For SiGeO4 (Cmmm), the shear strain between [001] and [010] is sought at which the mean nearest-neighbour distance equals 1.787 Å within a tolerance of 0.001 Å. The calculations are done with r2SCAN in the unnamed code. Calculations can be carried out only at the following settings: 0, +1.5, +3 and +4.5 %.

Starting at +3 %, the calculation gives 1.792 Å. The value is too high, and with only one run the direction is undetermined. The second run, at 0 %, gives 1.803 Å.

A linear estimate from the last two results places the target at about +4.4 %. The closest setting available, +4.5 %, gives 1.787 Å. The target is thus met within the tolerance, and the search concludes after three runs.